# Tuning the maximum zone-centre phonon frequency without LO shift of CaMgC2O6 (R-3) by pressure

The target is a maximum zone-centre phonon frequency without LO shift of 1442.71 cm⁻¹ for CaMgC2O6 (R-3), with a tolerance of 3.00 cm⁻¹. We vary the pressure and compute each setting with PBEsol in VASP. The setup permits runs at 0, 4, 8 and 12 GPa. No intermediate or further settings enter the calculation.

Starting at 12 GPa, we find 1501.57 cm⁻¹.
The first run uses the outermost setting and returns a value that is too high, so every remaining candidate lies on one side of it. The next run uses 4 GPa and gives 1463.17 cm⁻¹.
Drawing a straight line through the last two results, we expect the target at about -0.3 GPa. The run at 0 GPa, the nearest setting, yields 1441.42 cm⁻¹.
That meets the tolerance, so no further run is needed.